**Solution: the biaxial strain in the (001) plane needed for a given volume per atom of Cr2Tl (I4/mmm)**

The task is to find the biaxial strain in the (001) plane at which Cr2Tl (I4/mmm) has a volume per atom of 14.54 Å³, to within 0.01 Å³. The volume per atom is calculated with PBEsol in the unnamed code. Keep in mind that the crystal can be computed at -3, -1.5, 0, +1.5 and +3 % only.

The search begins with a run at -3 %, which gives 14.51 Å³.

It is known that stretching a crystal usually gives it more volume. Since the value so far is too low, this points the search toward -1.5 %, and that setting gives 14.58 Å³.

The settings -3 % and -1.5 % are neighbours, and the target of 14.54 Å³ lies between their results, but neither result is within the tolerance. The closer of the two is -3 %, with 14.51 Å³. A straight line between the two results reaches the target at about -2.4 %.